Find the biaxial strain in the (10-10) plane that brings the density of FeNiO3 (R-3) to 5.832 g/cm³ within 0.020 g/cm³. Calculations use PBE in VASP. Restrict the search to -1, 0, +1 and +2 %, since these are the only settings at which runs can be carried out.

A first calculation at 0 % yields 5.900 g/cm³. The value so far is too high. Since stretching a crystal usually lowers its density, the next setting to try is +2 %, which gives 5.640 g/cm³. With the target between the values at 0 % and +2 %, we take +1 % and find 5.832 g/cm³. The target of 5.832 g/cm³ is met at +1 % (5.832 g/cm³), after three runs.

The runs described above are collected in the following table, in the order they were performed.

```
strain (%)  density (g/cm³)
0                     5.900
2                     5.640
1                     5.832
```